Which number of layers brings the minimum direct gap of MgCl2 (CdI2 type) to 5.45 eV, within 0.04 eV? Calculations with LDA, carried out in GPAW 26.7.0 with local orbitals, settle this. A separate relaxation with rev-vdW-DF2 supplied the crystal structures. The available runs are limited to 1, 2, 3 and 4 layers.

A first calculation at 4 layers gives 5.31 eV. With the first run at the edge of the range and its value too low, one side of the range is closed. The next run is at 2 layers. Its value is 5.67 eV. Since the target falls between the values at 2 layers and 4 layers, we try 3 layers. The result is 5.43 eV. This lies within the tolerance. The search ends here.